Which of 10 films with (110) faces has an electron affinity of 3.365 eV, within 0.100 eV? The electron affinity is calculated for one candidate at a time, with r2SCAN+D3(BJ) in VASP 6.6.1. The geometries entering these calculations come from an earlier relaxation with r2SCAN.

Values of the band gap from earlier calculations are available for all candidates and are listed below.

```json
[
  {"candidate": "AlN(110)", "crystal structure": "zinc blende", "film": "9.3 Å", "band gap (eV)": 3.156},
  {"candidate": "Mg2Si(110)", "crystal structure": "antifluorite", "film": "9.0 Å", "band gap (eV)": 0.754},
  {"candidate": "Na3BrCl2(110)", "crystal structure": "I4/mmm", "film": "8.6 Å", "band gap (eV)": 5.570},
  {"candidate": "CuCl(110)", "crystal structure": "zinc blende", "film": "7.5 Å", "band gap (eV)": 1.982},
  {"candidate": "CsKF2(110)", "crystal structure": "P4/mmm", "film": "5.7 Å", "band gap (eV)": 5.100},
  {"candidate": "NaH(110)", "crystal structure": "rock salt", "film": "8.5 Å", "band gap (eV)": 3.233},
  {"candidate": "AlAs(110)", "crystal structure": "zinc blende", "film": "18.1 Å", "band gap (eV)": 1.317},
  {"candidate": "Na3Sb(110)", "crystal structure": "Fm-3m", "film": "10.7 Å", "band gap (eV)": 0.675},
  {"candidate": "CsTlICl(110)", "crystal structure": "P4mm", "film": "3.4 Å", "band gap (eV)": 3.280},
  {"candidate": "InAs(110)", "crystal structure": "zinc blende", "film": "6.5 Å", "band gap (eV)": 0.733}
]
```

In earlier results for films with (110) faces, the band gap and the electron affinity mostly move in opposite directions: a larger band gap goes with a smaller electron affinity. This is used to select the next candidate.

We begin with AlN(110), which gives 2.687 eV. This is too low, so a crystal with a smaller band gap is chosen next: CuCl(110), with a band gap of 1.982 eV. It gives 3.428 eV. This crystal is therefore the one that was sought, and the search ends here.